Among 13 crystals that contain oxygen, which has a minimum direct gap of 1.9 eV? We accept a deviation of 0.2 eV. The minimum direct gap comes from HSE06 calculations in the unnamed plane-wave code, one candidate at a time. Each candidate's mean nearest-neighbour distance, taken from earlier calculations:

| candidate | structure | mean nearest-neighbour distance (Å) |
|---|---|---|
| LiNbO3 | R3c | 1.91 |
| MgMoO4 | I4_1/a | 1.84 |
| MgTiO3 | R3c | 1.88 |
| SrHfO3 | R-3c | 2.17 |
| PbO | rock salt | 2.60 |
| TaGaO4 | P2/c | 1.93 |
| ScTaPb2O6 | P2_1/c | 2.12 |
| BaPb3O4 | I4mm | 2.32 |
| Ge2Sb2O | Cmc2_1 | 2.15 |
| YCuO2 | R-3m | 1.93 |
| ScNbO4 | I4_1/a | 1.92 |
| Zr2SiGeO8 | I-4m2 | 1.76 |
| BeO | P4_2/mnm | 1.61 |

A guide for crystals that contain oxygen: when the mean nearest-neighbour distance is larger, the minimum direct gap is mostly smaller. Earlier results show this.

Starting with TaGaO4, we obtain 5.4 eV. We need to come down, so we choose BaPb3O4, whose mean nearest-neighbour distance is larger, at 2.32 Å. This gives 3.3 eV. A linear estimate from the last two points gives a mean nearest-neighbour distance of about 2.58 Å. Of those left, PbO comes nearest, with 2.60 Å. It gives 0.2 eV. No crystal was found. Judging by the results and the search rule, the wanted mean nearest-neighbour distance lies between 2.32 Å and 2.60 Å. Every untried candidate falls outside this window. The nearest value came from BaPb3O4, with 3.3 eV.